At what thickness of a hydrogen-capped film with (10-10) faces does the band gap of SiGe (wurtzite) come to 0.745 eV, give or take 0.020 eV? This search answers the question with PBEsol calculations run in VASP. Runs are available at 6.8, 10.1, 13.5 and 16.9 Å and at no other settings.

A first calculation at 13.5 Å returns 0.609 eV. That is below the target. To learn which way to go we need a second point, and at 16.9 Å the result is 0.533 eV.

The direction was wrong. A run at 10.1 Å, on the other side, yields 0.733 eV. The result is close enough to the target of 0.745 eV, and no further runs are needed.